# Tuning the volume per atom of Rh3Pb2S2 (R-3m) by biaxial strain in the (0001) plane

For Rh3Pb2S2 (R-3m), we search for the biaxial strain in the (0001) plane that gives a volume per atom of 18.90 Å³ within 0.05 Å³. The runs use MACE-MPA-0 in MACE. Calculations are available only at -2, -1, 0, +1 and +2 %.

We start at +1 %. This gives 19.66 Å³. The value so far is too high. Since stretching a crystal usually gives it more volume, the next run uses -1 %. It gives 19.16 Å³. A straight line through the last two points meets the target near -2.0 %. We take -2 %, the nearest setting, which gives 18.92 Å³. The result lies within the tolerance. The search ends after three runs.